# Matching a target maximum zone-centre phonon frequency without LO shift within crystals of space group Amm2

Among 12 crystals of space group Amm2, we look for one with a maximum zone-centre phonon frequency without LO shift of 938 cm⁻¹ within 20 cm⁻¹, calculating candidates one at a time with PBE in Quantum ESPRESSO. Values of mean nearest-neighbour distance for all candidates, taken from earlier calculations, are as follows.

```
candidate   mean nearest-neighbour distance (Å)
Al4AsP3                                    2.40
BaCaTi2O6                                  2.02
PbZrO3                                     2.11
ZnBe3O4                                    1.67
ZrTiPb2O6                                  2.02
Al4P3N                                     2.16
WMoO6                                      1.80
Ba2TiPbO6                                  2.14
BaTi2PbO6                                  2.02
Al2Ga2AsP3                                 2.39
RbTaO3                                     2.11
CaTiO3                                     1.97
```

The choice uses the trend found earlier for crystals of space group Amm2: a larger mean nearest-neighbour distance mostly comes with a lower maximum zone-centre phonon frequency without LO shift.

The search begins with ZrTiPb2O6, with a maximum zone-centre phonon frequency without LO shift of 780 cm⁻¹. Too low. The next candidate has a smaller mean nearest-neighbour distance: WMoO6, at 1.80 Å, gives 950 cm⁻¹. It is thus the crystal sought, identified after two runs.